This section searches for the biaxial strain in the (001) plane at which AlIn2BN4 (I-4) has a volume per atom of 11.210 Å³, within 0.010 Å³. The runs use PBEsol in the unnamed plane-wave code. Results are available for -2, -1, 0, +1 and +2 %, and nowhere in between.

First, at 0 %: 11.103 Å³. The value so far is too low. Since stretching a crystal usually gives it more volume, the next run uses +1 %, which gives 11.182 Å³. Still short of the target, though in the right direction. Going on to +2 % gives 11.253 Å³. Between +1 % and +2 %, two neighbouring settings, the results bracket 11.210 Å³, but neither is within the tolerance. +1 % is the nearer of the pair and gives 11.182 Å³. Drawing a straight line between the two results suggests that the target would be reached at about +1.4 %.